## How the formation energy of WMoTe4 (single layer) responds to share of Te replaced by Se

We seek the share of Te replaced by Se for which the formation energy of WMoTe4 (single layer) equals -0.36 eV/atom within 0.02 eV/atom. The calculations are done with optB88-vdW using CP2K. Calculations could be carried out at 0, 25, 50, 75 and 100 % and at no other settings.

Run one is at 0 %, with a result of -0.06 eV/atom. Since the first setting lies at one end of the range, a result that is too high leaves only one side open. The search moves to 50 %. This run gives -0.29 eV/atom. A linear estimate from the last two points puts the target near 65 %. We run at 75 %, the closest setting available. The result is -0.36 eV/atom. The result falls within the tolerance. In total, the search took three runs.